Calculations with PET-OMAD-S in UPET, one candidate at a time, look for an entropy at 298 K of 13 J/(K·mol of atoms) within 1 J/(K·mol of atoms) among 13 crystals that contain iron.

The mean nearest-neighbour distance of the candidates, from earlier calculations:

| candidate | structure | mean nearest-neighbour distance (Å) |
|---|---|---|
| NbV3Fe4Sb4 | P-43m | 2.4923 |
| Ti4FeRe3 | Im-3m | 2.6416 |
| Nb2Fe2SbAs | P-4m2 | 2.4916 |
| NbFeBi | half-Heusler | 2.6011 |
| HfFeSi | Pnma | 2.4390 |
| Mg2FeH6 | Fm-3m | 1.7047 |
| SrFe2P2 | I4/mmm | 2.3729 |
| NbFeSb | half-Heusler | 2.5514 |
| Nb3VFe4Sb4 | P-43m | 2.5260 |
| VInFe2 | Heusler | 2.5493 |
| FeAs2 | Pnnm | 2.3325 |
| Sr2FeH6 | Fm-3m | 1.8259 |
| FeW2B2 | Immm | 2.1017 |

For crystals that contain iron, earlier results link a larger mean nearest-neighbour distance mostly to a higher entropy at 298 K. The choice of candidates follows this.

For FeAs2, the first candidate, entropy at 298 K is 27 J/(K·mol of atoms).

Above the target, so a smaller mean nearest-neighbour distance is tried next. Sr2FeH6, at 1.8259 Å, gives 14 J/(K·mol of atoms).

This crystal is the one looked for, and the search ends here.